### Selecting one of the crystals of two elements by its maximum atomic spin moment

The target is a maximum atomic spin moment of 1.6 μB with a tolerance of 0.1 μB, among 14 crystals of two elements. Calculations use PBE in SIESTA, one candidate at a time.

Each candidate's density of states near the Fermi level is already available from earlier calculations, as shown here.

| candidate | DOS within 0.2 eV of the Fermi level (states/eV per atom) |
|---|---|
| Co5Pd3 (P-6m2) | 1.05 |
| Ni3Pt (P2/m) | 1.45 |
| CoPt (WC type) | 1.01 |
| Co2Ru (CdI2 type) | 1.46 |
| FeCo2 (CdI2 type) | 0.96 |
| CoCu3 (Cu3Au type) | 1.04 |
| FePd (CsCl type) | 1.44 |
| FeCo2 (I4/mmm) | 0.76 |
| ScFe5 (P6/mmm) | 0.88 |
| NiPt (I4_1/amd) | 1.44 |
| In2Fe3 (R-3m) | 1.07 |
| Ni3Pd (P-6m2) | 2.10 |
| Co3Rh (Cmmm) | 1.29 |
| Co3Ir (P6_3/mmc) | 1.22 |

In earlier results on crystals of two elements, the maximum atomic spin moment was mostly smaller for those with a higher density of states near the Fermi level. This trend guides the choice.

For In2Fe3, the first candidate, the calculated maximum atomic spin moment is 2.3 μB. To bring the value down, the next choice has a higher density of states near the Fermi level: FePd, with 1.44 states/eV per atom, giving 3.2 μB. The result for FePd moved away from the target, against the rule of thumb, so the density of states near the Fermi level is not all that counts. The search continues. Since the value exceeds the target, we pick Ni3Pd, with a higher density of states near the Fermi level of 2.10 states/eV per atom. Its result is 0.8 μB. To raise the value, the next choice has a lower density of states near the Fermi level: Co2Ru, with 1.46 states/eV per atom, giving 1.6 μB. This crystal is the match, and the search concludes.